There are 12 crystals that contain titanium to choose from, and the aim is a density of states near the Fermi level of 0.662 states/eV per atom, within 0.030 states/eV per atom. Each candidate's density of states near the Fermi level is computed separately at the BLYP level in Quantum ESPRESSO. The calculations start from structures that had been relaxed with r2SCAN. The candidates, together with their mean atomic mass, already known, are set out below.

```
candidate   structure  mean atomic mass (u)
TiNi3Ru3Mo       P4mm                    78
TiPtSi2          Pmmm                    75
Ti2NbN3          Immm                    38
Ti2N           rutile                    37
TiO             P-62m                    32
ZrTiSi2Ge2         C2                    57
TiW3N2           Imm2                   105
Ti2Cu5AgW2       P4mm                    89
TiIr3Ru3Mo       P4mm                   128
TiCo3Ru3Mo       P4mm                    78
TiB2           P6/mmm                    23
TiMo3N2          Imm2                    61
```

In earlier results for crystals that contain titanium, the mean atomic masses and densities of states near the Fermi level have mostly risen together, a higher mean atomic mass usually meaning a higher density of states near the Fermi level. The selection follows this pattern.

The first candidate is Ti2NbN3, whose density of states near the Fermi level comes out at 0.446 states/eV per atom. The value lies below the target, and TiMo3N2, whose mean atomic mass of 61 u is higher, is tried next. The result is 0.386 states/eV per atom. That TiMo3N2 moves the result away from the target indicates that the mean atomic mass is only a partial guide. The search is continued. As the result falls short of the target, the next candidate should have a higher mean atomic mass. Ti2Cu5AgW2, with 89 u, yields 0.649 states/eV per atom. This is the crystal that was sought, and the search ends after three runs.